The aim is to find the biaxial strain in the (001) plane at which the volume per atom of Rb2TiCu2S4 (P4_2/mcm) comes to 23.369 Å³, within 0.020 Å³, using r2SCAN calculations in VASP. Calculations can be carried out only at the following settings: -0.5, 0, +0.5 and +1 %.

Starting at -0.5 %, the result is 22.945 Å³. Because stretching a crystal usually gives it more volume, a value that is too low indicates which side to search next. The choice is 0 %, giving 23.089 Å³. Using a straight line through the last two runs, the estimate is about +0.97 %. The nearest setting, +1 %, yields 23.373 Å³. This is within the tolerance of the target, and the search ends.